Using LDA in ABINIT 10.8.3, we search for the biaxial strain in the (11-20) plane that gives AlN (wurtzite) a mean nearest-neighbour distance of 1.8645 Å, within a tolerance of 0.0010 Å. Calculations can be done at -2.4, -1.6, -0.8 and 0 % and at no other settings.

A first run at 0 % comes out at 1.8724 Å.

We are too high at the moment. Recall that stretching a crystal usually moves its atoms apart. Following that, we try −1.6 % next, which gives 1.8567 Å.

A linear estimate from the last two points puts the target near −0.81 %, so we run at −0.8 %, the closest setting, and get 1.8642 Å.

This is within the tolerance, and no further runs are needed.

Putting it all together, the runs appear below in the sequence they were carried out.

| strain (%) | mean nearest-neighbour distance (Å) |
|---|---|
| 0 | 1.8724 |
| −1.6 | 1.8567 |
| −0.8 | 1.8642 |